This search varies the biaxial strain in the (001) plane for ZnAg2SiS4 (I-4). The target is a band gap of 1.66 eV, give or take 0.01 eV. The calculations use PBEsol in GPAW 26.7.0. We can run at -4.5, -3, -1.5 and 0 %. No other settings are possible.

The search begins with a run at 0 %, which gives 1.55 eV.

The first run sat at the edge of the available settings. Its value came out too low. All remaining candidates lie on one side, and −3 % is next. It yields 1.63 eV.

Drawing a straight line through the last two results gives about −4.1 %. The nearest setting we can use is −4.5 %. There the value is 1.66 eV.

The tolerance is met, so the search ends. It took three runs in total.